At which pressure does the lattice parameter c of Co2Pt3Si10 (I4/mmm) reach 28.9691 Å, within 0.0100 Å? This section answers the question with PBEsol calculations in VASP. Calculations are available only at 0, 1.5, 3, 4.5 and 6 GPa.

Beginning at 6 GPa, the calculation returns 28.8309 Å.

So far the value is too low. It is known that pressure usually shortens the lattice parameters. The next run accordingly used 3 GPa and obtained 28.9240 Å.

A straight line through the previous two results crosses the target at about 1.5 GPa. Taking the nearest available setting, 1.5 GPa, yields 28.9727 Å.

With this result inside the tolerance, the search is complete.

The table below lists all runs described above in the order in which they were carried out.

```
pressure (GPa)	c (Å)
6	28.8309
3	28.9240
1.5	28.9727
```